## Target bulk modulus for SiGe (zinc blende): search over share of Ge replaced by C

The aim is to find the share of Ge replaced by C at which the bulk modulus of SiGe (zinc blende) reaches 153.14 GPa, within 7.00 GPa. This is determined by calculations with PBEsol in CP2K. Calculations are available only at the following settings: 0, 25, 75 and 100 %.

At 100 %, the first run yields 218.32 GPa.

The first run used the extreme setting at one end of the available range, and its value was already too high. Only settings on one side of it could therefore bring the value down, and the next run used 75 %, which gave 157.73 GPa. The result agrees with the target of 153.14 GPa within the tolerance, so no further runs were made.